Our target is a volume per atom of 13.504 Å³, within 0.200 Å³, among 12 crystals that contain ruthenium. The volume per atom is calculated one crystal at a time with PBEsol in Quantum ESPRESSO. Each candidate's mean atomic mass is known in advance, and the table lists it.

<table>
<tr><th>candidate</th><th>structure</th><th>mean atomic mass (u)</th></tr>
<tr><td>Ru4BiP</td><td>P4mm</td><td>107.4</td></tr>
<tr><td>NbRuSb</td><td>half-Heusler</td><td>105.2</td></tr>
<tr><td>NiRuGe2</td><td>P2_1</td><td>76.3</td></tr>
<tr><td>IrRu3</td><td>Imm2</td><td>123.9</td></tr>
<tr><td>Li3PdRu3O8</td><td>R-3m</td><td>37.2</td></tr>
<tr><td>PdRu</td><td>P4/nmm</td><td>103.7</td></tr>
<tr><td>Sc2CuRu</td><td>P4/mmm</td><td>63.6</td></tr>
<tr><td>RuWGe2</td><td>Heusler</td><td>107.5</td></tr>
<tr><td>TaNb2Ru9</td><td>P-3m1</td><td>106.4</td></tr>
<tr><td>Al8CoCuRh2Ru4</td><td>Cmmm</td><td>59.3</td></tr>
<tr><td>AlRhRu</td><td>P3m1</td><td>77.0</td></tr>
<tr><td>AlCo2Ru</td><td>Heusler</td><td>61.5</td></tr>
</table>

Earlier results give a guide for crystals that contain ruthenium: when the mean atomic mass is higher, the volume per atom is mostly larger as well.

1. We begin with RuWGe2, which gives 14.249 Å³.
2. Above the target, so we choose PdRu, whose mean atomic mass of 103.7 u is lower, and obtain 13.961 Å³.
3. Too high, so we move to a lower mean atomic mass and try AlRhRu (77.0 u), which gives 13.532 Å³.

This is the crystal we were looking for, found after three runs.